### Searching crystals that contain zirconium for a wanted value of minimum direct gap

Using HSE06@PBE in GPAW 26.7.0, we calculated the minimum direct gap of one candidate at a time, looking among 13 crystals that contain zirconium for a value of 1.829 eV within 0.070 eV. We took the crystal structures as previously relaxed with r2SCAN+D3(BJ).

The mean atomic mass of each candidate was already known and was listed in the table below.

\begin{tabular}{lrr}
\hline
candidate & structure & mean atomic mass (u) \\
\hline
ZrSn2S6 & P-3m1 & 57.89 \\
ZrHfSe4 & P2/c & 97.60 \\
Zr2HfSe6 & R-3 & 92.75 \\
Zr3HfS8 & C2/m & 59.05 \\
ZrSnSe4 & P-3m1 & 87.64 \\
ZrSeS & P3m1 & 67.42 \\
ZrBrN & Pmmn & 61.71 \\
Zr2HfS6 & P-3m1 & 61.48 \\
Zr2Hf3S10 & C2/m & 69.23 \\
ZrHfCl8 & P2 & 55.33 \\
ZrSnSe3S & P3m1 & 79.82 \\
ZrGeTe4 & Cmc2\_1 & 112.38 \\
ZrHf2Te2S4 & C2/m & 92.40 \\
\hline
\end{tabular}

Earlier data on crystals that contain zirconium showed a higher mean atomic mass mostly paired with a smaller minimum direct gap. The next candidate was chosen with this in mind.

A first run was made for Zr2HfS6, giving 2.680 eV.

Being too high, the result led to the choice of ZrSnSe3S, a crystal with a higher mean atomic mass of 79.82 u, which yielded 1.802 eV.

This crystal met the target within the tolerance, and the search ended after two runs.